### Finding the share of Bi replaced by As that gives Bi2Sb2Te3Se3 (Cm) a chosen mean nearest-neighbour distance

For Bi2Sb2Te3Se3 (Cm), the question is which share of Bi replaced by As brings the mean nearest-neighbour distance to 2.9730 Å within 0.0070 Å. Calculations with PBE+D3(BJ) in VASP 6.6.1 were used to find out. It should be said that runs could only be carried out at 0, 25, 50, 75 and 100 %, and no intermediate settings were considered.

The first run, at 75 %, gives 2.8503 Å. The result is too low, and a second point is needed to know which way to go. At 100 % the value is 2.8399 Å. Since the last step went the wrong way, a run was made on the other side at 50 %, giving 2.8721 Å. The last step went the right way but not far enough, so the next run was further on, at 0 %. It gives 2.9774 Å. As this falls within the tolerance, no further runs were needed.